This section searches 12 crystals that contain tin for a Young's modulus of 190 GPa ± 10 GPa. Calculations use r2SCAN+D3(BJ) in VASP, one candidate at a time.

The mean nearest-neighbour distance of each candidate is known from earlier calculations:

| candidate | structure | mean nearest-neighbour distance (Å) |
|---|---|---|
| SnI4 | P-43m | 2.685 |
| BaSnO3 | cubic perovskite | 2.235 |
| SnSeS | P3m1 | 2.625 |
| SnS2 | R-3m | 2.568 |
| Si2SnC | I-42d | 2.109 |
| SnC | zinc blende | 2.184 |
| CdSnAs2 | I-42d | 2.620 |
| CdSnAs2 | R-3m | 2.810 |
| SnTe2 | R-3m | 2.966 |
| Si4GeSnC2 | I-4 | 2.071 |
| SnBr4 | P-43m | 2.456 |
| SrSnO3 | cubic perovskite | 2.194 |

Earlier results for crystals that contain tin show that those with a larger mean nearest-neighbour distance mostly have a lower Young's modulus. This guides the choice of candidates.

For CdSnAs2 (R-3m), the first candidate, the calculation gives 84 GPa. Too low. Next candidate with a smaller mean nearest-neighbour distance: SnBr4 (2.456 Å), result 10 GPa. The result for SnBr4 moved away from the target, contrary to the rule of thumb. Mean nearest-neighbour distance is therefore not the only factor. Since the value is below the target, Si4GeSnC2 is chosen for its smaller mean nearest-neighbour distance (2.071 Å). Result: 223 GPa. Linear estimate from the last two results: mean nearest-neighbour distance ≈ 2.131 Å. Nearest remaining candidate: Si2SnC (2.109 Å), result 196 GPa. With 196 GPa, Si2SnC meets the target of 190 GPa after four runs.